Which share of Se replaced by S brings the band gap of AlAgSe2 (I-42d) to a set value?

At which share of Se replaced by S does the band gap of AlAgSe2 (I-42d) reach 2.408 eV, within 0.040 eV? You answer this with HSE06 calculations in the unnamed plane-wave code. You can run the calculation only at 0, 25, 50, 75 and 100 %.

Run one uses 50 % and returns 2.666 eV. This lies too high. To learn which way the value moves, a second run at 75 % follows, giving 2.903 eV. Drawing a straight line through the last two results puts the target near 23 %. The run at 25 %, the nearest setting, gives 2.485 eV. Still short of the target, you push on to 0 %. The result is 2.300 eV. No setting reaches the target of 2.408 eV. The neighbouring settings 0 % and 25 % give results on either side of it, but neither lies within the tolerance. The closer one is 25 %, with 2.485 eV. A straight line between the two results crosses the target at about 15 %.